Calculations with r2SCAN, run in the unnamed plane-wave code, are used here to find the shear strain ε_xy that brings the energy above the undeformed crystal of MgSe (rock salt) to 0.5 meV/atom within 0.1 meV/atom. Not every setting is open to calculation. Runs can be carried out at +0.29, +0.57, +0.86, +1.14, +1.43, +1.71 and +2 % only.

The search opens at +0.29 %, with a result of 0.1 meV/atom. It is well established that the energy rises as the crystal is deformed further. Given that the current value is too low, +1.14 % is the natural next choice, and it yields 1.6 meV/atom.

The target lies between the results at +0.29 % and +1.14 %, so the next run is at +0.86 %, between the two. It gives 0.9 meV/atom. Since +0.29 % and +0.86 % bracket the target, +0.57 %, which lies between them, comes next. The result is 0.4 meV/atom. That is within the tolerance, so the search ends after four runs.